The thickness of a film with (110) faces required for a set mean nearest-neighbour distance in AlSb (zinc blende)

The task is to determine the thickness of a film with (110) faces that brings the mean nearest-neighbour distance of AlSb (zinc blende) to 2.6137 Å, allowing a deviation of 0.0020 Å. Each run is a PBEsol calculation in Quantum ESPRESSO 7.5. Consider only 4.4, 8.7, 13.1 and 17.5 Å, since runs at any other setting are not possible here.

The first run, at 8.7 Å, gives 2.6514 Å. The value is above the target, and a single point gives no direction. We therefore try 4.4 Å, which gives 2.6133 Å. The tolerance is satisfied, and the search is complete.